Objective: a net spin moment per atom of 0.23 μB ± 0.01 μB for VSi2 (P6_422), reached by adjusting the thickness of a film with (0001) faces. Method: PBEsol, run in CP2K. No settings other than 6.3, 8.4, 10.5 and 12.6 Å can be run.

Starting at 6.3 Å, the result is 0.30 μB. Setting 10.5 Å was chosen next. The first run, at the end of the available range, had given a value above the target, which leaves only settings on one side. The run with 10.5 Å gives 0.20 μB.

The target is between the runs at 6.3 Å and 10.5 Å, so 8.4 Å follows and returns 0.23 μB. That meets the target of 0.23 μB within the set tolerance, so no further runs are needed.